We calculate the effective electron mass of 11 crystals that contain magnesium one by one with PBE in VASP until one lands within 0.01 mₑ of 0.24 mₑ. Earlier calculations supply the band gap for every candidate. The table collects these values.

| candidate | structure | band gap (eV) |
|---|---|---|
| Mg2GaInO5 | P6_3/mmc | 1.988 |
| Mg2In2O5 | C2/m | 1.750 |
| MgSi2Ge2Sn3N8 | P1 | 1.143 |
| Mg14SiGeN12 | I222 | 1.502 |
| Mg2Cd3Hg3Te8 | P222 | 0.387 |
| MgZn2CdS4 | P-42m | 1.973 |
| Mg4Zn4Te7Se | Pm | 1.096 |
| MgHfO3 | P4/mbm | 2.046 |
| SrMg2CdH8 | P-3m1 | 1.789 |
| Mg2TeS | P-4m2 | 1.665 |
| CsMgCl3 | P6_3/mmc | 5.111 |

For crystals that contain magnesium, earlier results link a larger band gap to a larger effective electron mass in most cases, and the search follows this trend.

The first candidate is SrMg2CdH8, with an effective electron mass of 0.38 mₑ.

Above target. Next comes Mg4Zn4Te7Se, with a smaller band gap (1.096 eV), and the result is 0.14 mₑ.

The straight line through the two latest results hits the target near a band gap of 1.385 eV. Mg14SiGeN12, at 1.502 eV, is the nearest remaining choice and returns 0.20 mₑ.

Fitting a straight line to the last two points gives a band gap of roughly 1.773 eV. Of the remaining crystals, Mg2In2O5 comes closest at 1.750 eV. It yields 0.25 mₑ.

This crystal fits the target of 0.24 mₑ, and the search stops here.